Finding the pressure that gives ZnS (zinc blende) the wanted band gap

At which pressure does the band gap of ZnS (zinc blende) come to 1.996 eV, within 0.020 eV? Calculations with PBE in Quantum ESPRESSO answer this. Only the settings 0, 1.5, 3 and 6 GPa can be used for the calculations.

A first run at 6 GPa gives 2.325 eV. The starting setting sat at the edge of what is available, and the value it produced is too high. That leaves only settings on one side. Running 3 GPa next gives 2.174 eV. A linear estimate from the last two runs puts the target at about -0.5 GPa. We run the nearest available setting, 0 GPa, and get 2.000 eV. That is within the accepted range of the target, so the search finishes here.